# Searching crystals that contain gallium for a crystal with a chosen density

The task is to pick out, among 10 crystals that contain gallium, one with a density of 4.7 g/cm³, within 0.2 g/cm³. Each candidate is calculated in turn with PBE in VASP. Each candidate comes with a known mean atomic mass, collected in the table below.

| candidate | structure | mean atomic mass (u) |
|---|---|---|
| ScGaCdC2 | P-4m2 | 50 |
| Al4Ga3InN8 | P-4 | 34 |
| GdGaO3 | R-3c | 55 |
| GaCoAgSb | Pmn2_1 | 90 |
| Ga3InSbP3 | R3m | 67 |
| Ga3In3Sb4AsP | Cm | 96 |
| AlGa5As3P3 | Pm | 58 |
| GaC6 | P6/mmm | 20 |
| AlGa2P3 | C222_1 | 43 |
| Ga3Au3Sn2 | Pmm2 | 130 |

The choice is guided by a trend seen in earlier results for crystals that contain gallium: those with a higher mean atomic mass mostly have a higher density as well.

The first candidate is AlGa5As3P3, and its density comes out at 4.3 g/cm³.

The result falls short, which calls for a crystal with a higher mean atomic mass. The choice falls on Ga3InSbP3, at 67 u, and the calculation gives 4.6 g/cm³.

This is within the tolerance of the target value, so this crystal is the answer.